# Finding the biaxial strain in the (110) plane that gives Si (diamond) its wanted volume per atom

This search asks at which biaxial strain in the (110) plane Si (diamond) reaches a volume per atom of 19.97 Å³, within 0.07 Å³. GPAW 26.7.0 with LDA supplies the values. The available runs use 0, +1.2, +2.4 and +3.6 %, and nothing lies in between.

The first run, at +2.4 %, gives 20.48 Å³.

At this point the value is too high. The next run uses 0 %, because stretching a crystal usually gives it more volume, and it gives 19.75 Å³.

Drawing a straight line through the last two results, we expect the target at about +0.7 %. The closest setting we can use is +1.2 %, which yields 20.11 Å³.

Between 0 % and +1.2 %, which sit next to each other among the settings, the result crosses 19.97 Å³. Neither value lies within the tolerance, so the search ends without a match. +1.2 % gives the nearest result, 20.11 Å³. Interpolating linearly, the target falls at about +0.7 %.